Tuning the volume per atom of Si2GeSnO8 (P1) by strain along [100] under uniaxial stress

Problem: find the strain along [100] under uniaxial stress for which the volume per atom of Si2GeSnO8 (P1) equals 15.28 Å³ within a tolerance of 0.03 Å³. Calculations use r2SCAN in the unnamed plane-wave code. Consider only -2, -1, 0, +1 and +2 %, since runs at any other setting are not possible here.

The first run, at 0 %, gives 15.15 Å³. The value so far is too low. Since stretching a crystal usually gives it more volume, the next setting is +2 %. It gives 15.40 Å³. The line through the two most recent results meets the target at roughly +1.0 %. Rounded to an available setting, this is +1 %, giving 15.28 Å³. This lies within the tolerance, and the search ends.